# Finding the biaxial strain in the (001) plane that gives Ti2CdPb (Pmmm) a set strain normal to the plane

Using WC in SIESTA 5.4.2, we searched for the biaxial strain in the (001) plane giving a strain normal to the plane of 1.1 % for Ti2CdPb (Pmmm), to within 0.1 %. The search was limited to the settings for which runs were possible, namely -1.5, -0.75, +0.75 and +1.5 %.

Starting at −0.75 %, we obtained 0.6 %.

Because a crystal that is stretched in a plane usually gets thinner across it, and the value so far was too low, we moved to −1.5 %. It gave 1.1 %. It was within the tolerance, so the search stopped there.